At which thickness of a film with (110) faces does the density of states near the Fermi level of MoSiGe (I4mm) reach 0.538 states/eV per atom, within 0.004 states/eV per atom? Calculations with vdW-DF-C09 in SIESTA answer this. These calculations start from structures already relaxed with PBEsol. We can run at 4.6, 6.9, 9.2 and 11.5 Å. No other settings are possible.

At 11.5 Å, the first run yields 0.529 states/eV per atom. The first run sat at the edge of the available settings. Its value came out too low. All remaining candidates lie on one side, and 6.9 Å is next. It yields 0.696 states/eV per atom. Between 6.9 Å and 11.5 Å, the value must pass the target. A run at 9.2 Å gives 0.538 states/eV per atom. The tolerance is met, so the search ends. It took three runs in total.